**Looking through crystals that contain cadmium for a suitable band gap**

This part looks for a crystal among 11 crystals that contain cadmium whose band gap is 1.433 eV, with a tolerance of 0.040 eV. Candidates are calculated one after the other with PBEsol+D3(BJ), using VASP.

The following table shows the formation energy of the candidates, which is known from earlier calculations.

| candidate | formation energy (eV/atom) |
|---|---|
| MgIn4CdO8 (F-43m) | -1.7843 |
| Cd4TeSe2S (P-42m) | -0.4517 |
| CdSiN2 (P-6m2) | 0.8772 |
| MgCdHgTe3 (P3m1) | -0.3553 |
| ZnCdAsBr (R3m) | -0.2118 |
| Cd4Te3S (P-43m) | -0.3455 |
| In2CdO4 (spinel) | -1.5632 |
| Cd5TeSe4 (I-4m2) | -0.4285 |
| ZnCdAsCl (R3m) | -0.1971 |
| MgCdHgSe3 (P3m1) | -0.5874 |
| Cd4Se3S (P-43m) | -0.5158 |

Among crystals that contain cadmium, the band gap has mostly been found to decrease as the formation energy becomes higher in earlier results, so this helped decide which candidate to try next.

For the first candidate, MgCdHgSe3, the calculated band gap is 0.264 eV.

This is too low, so the next candidate has a lower formation energy: MgIn4CdO8, with -1.7843 eV/atom. It gives 1.460 eV.

This is within the tolerance of the target, so this crystal is the one that was looked for.